We look for the strain along [1-100] under uniaxial stress that brings the volume per atom of Si3N4 (P31c) to 10.570 Å³, allowing a deviation of 0.008 Å³. The runs are SevenNet-0 calculations carried out in SevenNet. Here the available settings are -3, -2, -1 and 0 %, and results exist for no others.

At 0 %, the first run gives a value of 10.673 Å³. The result up to now is too high. It is known that stretching a crystal usually gives it more volume, so the setting should be changed in that sense, and we therefore try -2 %, obtaining 10.568 Å³.

Since this lies within the tolerance of the target value, we stop here, having made two runs in total. An interpolation between the runs puts exactly 10.570 Å³ at roughly -1.96 %.